This search goes through 10 sulfur vacancies until one reaches a defect formation energy of 3.11 eV within 0.06 eV. Calculations use SevenNet-l3i5+D3(BJ) in SevenNet, one candidate at a time. Known values of maximum shift of a host atom from earlier calculations are collected here for all candidates.

| candidate | crystal structure | defect | max. shift of a host atom (Å) |
|---|---|---|---|
| Sn4SeS7 | Cm | S vacancy (site 3 of 7), cell of 23 atoms | 0.6 |
| W4Se5S3 | Cm | S vacancy (site 1 of 3), cell of 23 atoms | 0.1 |
| AlGaAg2S4 | I-4 | S vacancy, cell of 31 atoms | 1.1 |
| MoSeS | P-6m2 | S vacancy, cell of 23 atoms | 0.1 |
| TiSnS4 | P-3m1 | S vacancy (next to 3 Ti), −1.2% biaxial strain in the (0001) plane, cell of 23 atoms | 0.2 |
| LiScS2 | P3m1 | S vacancy (site 1 of 6), cell of 35 atoms | 0.7 |
| Ga2In2Se3S | P3m1 | S vacancy, cell of 31 atoms | 0.3 |
| ZnIn2S4 | R3m | S vacancy (next to 3 In), cell of 27 atoms | 0.4 |
| TiSnSeS3 | P3m1 | S vacancy (site 2 of 6), cell of 35 atoms | 0.8 |
| WMoTeS3 | P3m1 | S vacancy (site 2 of 3), cell of 23 atoms | 0.1 |

The choice of candidate follows a trend seen in earlier results for sulfur vacancies: a larger maximum shift of a host atom mostly comes with a lower defect formation energy. For the S vacancy in Sn4SeS7, the first candidate, the calculated defect formation energy is 1.72 eV. That is too low, so a crystal with a smaller maximum shift of a host atom comes next: the S vacancy in W4Se5S3, with a maximum shift of a host atom of 0.1 Å. It gives 3.14 eV. With this result, the sought crystal is found and the search is complete.